### Choice of biaxial strain in the (001) plane for a target mean nearest-neighbour distance of Ga5As4P (Imm2)

We search for the biaxial strain in the (001) plane that brings the mean nearest-neighbour distance of Ga5As4P (Imm2) to 2.427 Å, within 0.002 Å, using PBEsol calculations in VASP. Only the settings -1.5, 0, +1.5 and +3 % are accessible to the calculations.

A first run at 0 % gives 2.413 Å. As the value is too low and stretching a crystal usually moves its atoms apart, the next run uses +3 %. The result is 2.439 Å. By linear estimate from the last two runs, the target lies at about +1.6 %. The run at +1.5 %, the nearest setting available, gives 2.426 Å. This satisfies the target within tolerance, and the search ends.

Summary of all runs in order of execution:

\begin{tabular}{lr}
\hline
strain (\%) & mean nearest-neighbour distance (Å) \\
\hline
0 & 2.413 \\
3 & 2.439 \\
1.5 & 2.426 \\
\hline
\end{tabular}